The question here is at which biaxial strain in the (0001) plane the maximum zone-centre phonon frequency without LO shift of SiGe7 (P3m1) reaches 415.58 cm⁻¹, within 0.70 cm⁻¹. I answered it with Tersoff calculations in LAMMPS 22 Jul 2025. The calculations can only be done at 0, +1, +2 and +3 %.

I started at 0 %. This gives 424.33 cm⁻¹. A value above the target at the end of the range leaves only one direction open. The run with +2 % comes next and gives 415.33 cm⁻¹. This result is within the tolerance of the target. The search ends here.